**A screen of crystals with the rutile structure for a desired band gap**

Which of 13 crystals with the rutile structure reaches a band gap of 2.245 eV, within 0.200 eV? To answer this, the band gap is calculated with r2SCAN in GPAW 26.7.0, one candidate after another. The geometries were not relaxed anew here, but taken from an earlier relaxation with PBE.

For all candidates the mean atomic mass is known in advance, as the following table shows.

| candidate | mean atomic mass (u) |
|---|---|
| GeO2 | 35 |
| FeBr2 | 72 |
| FeF2 | 31 |
| NiF2 | 32 |
| VF2 | 30 |
| MgF2 | 21 |
| CoF2 | 32 |
| SiO2 | 20 |
| HfO2 | 70 |
| RhO2 | 45 |
| WO2 | 72 |
| SnO2 | 50 |
| TiO2 | 27 |

Previous results for crystals with the rutile structure suggest an opposing trend: where the mean atomic mass is higher, the band gap is mostly smaller, and the search draws on this.

The search opens with SnO2, for which the band gap comes to 1.344 eV.

This falls short of the target, and the search therefore turns to a crystal with a lower mean atomic mass, namely RhO2 (45 u). Its result is 0.000 eV.

With RhO2, the result moves away from the target rather than towards it, indicating that the mean atomic mass is not the whole story. The search continues with the remaining candidates. Because the value is below the target, VF2 is tried next, since its mean atomic mass of 30 u is lower. It returns 1.514 eV.

The last two results, joined by a straight line, point to a mean atomic mass of about 23 u. The search therefore continues with MgF2, whose mean atomic mass of 21 u is the closest among those left, and obtains 7.804 eV.

The result lies above the target, so the next candidate should have a higher mean atomic mass. This is TiO2, whose mean atomic mass is 27 u, and it yields 2.193 eV.

This crystal thus meets the target of 2.245 eV, which concludes the search.